**Tuning the density of In2AsP (P3m1) by share of In replaced by Ga**

We want the share of In replaced by Ga at which In2AsP (P3m1) has a density of 4.95 g/cm³, with a tolerance of 0.02 g/cm³. Each run is a PBE calculation in Quantum ESPRESSO. For this question, the set of allowed settings is fixed: 0, 16.7, 66.7, 83.3 and 100 %.

The first setting tried is 66.7 %, which gives 4.77 g/cm³. The result is too low, and one point does not give a direction. A second run at 0 % gives 4.98 g/cm³. The linear estimate from the last two runs is about 10 %. At 16.7 %, the nearest available setting, the result is 4.94 g/cm³. The result meets the target of 4.95 g/cm³ within the tolerance. The search stops here.

The following table summarizes every run above, listed in the sequence in which it was done.

| share replaced (%) | density (g/cm³) |
|---|---|
| 66.7 | 4.77 |
| 0 | 4.98 |
| 16.7 | 4.94 |